The question was which of 11 crystals of space group P4_2/mnm had a band gap of 0.48 eV, within 0.10 eV. We calculated the band gap one candidate at a time, with WC in SIESTA. Earlier calculations had already given us the volume per atom of all the candidates. They are listed here.

| candidate | volume per atom (Å³) |
|---|---|
| CrO2 | 9.321 |
| ZnO | 12.348 |
| ZnSe | 24.307 |
| VO2 | 9.609 |
| SnO2 | 12.443 |
| HfO2 | 12.413 |
| CdO | 16.985 |
| MoO2 | 10.880 |
| MgO | 12.707 |
| ZnS | 20.725 |
| NiO | 10.858 |

Earlier results for crystals of space group P4_2/mnm showed that those with a larger volume per atom mostly had a larger band gap. We used that to guide the choice.

First up was VO2. Its band gap was 0.00 eV. It was too low, so we went for a crystal with a larger volume per atom. That was MoO2, at 10.880 Å³, and it came out at 0.00 eV. That was too low, so the next crystal had a larger volume per atom. It was SnO2, with 12.443 Å³, and it gave 0.45 eV. SnO2 came out at 0.45 eV, which met the target of 0.48 eV. It had taken three runs.